**Searching over the pressure for a wanted density of Ti2MoN3 (Immm)**

At which pressure does the density of Ti2MoN3 (Immm) reach 6.79 g/cm³? We allow a tolerance of 0.01 g/cm³ and find the answer with r2SCAN calculations in VASP 6.6.1. Before we look for an answer, keep in mind that calculations can only be run at a fixed set of settings, namely 0, 3, 6 and 12 GPa.

We begin at 0 GPa. This first run gives 6.66 g/cm³. The value so far is too low. We know that pressure raises the density, so the next setting should lie on the side this points to. We try 6 GPa, which gives 6.79 g/cm³. Because this is within the tolerance, the search is finished after two runs.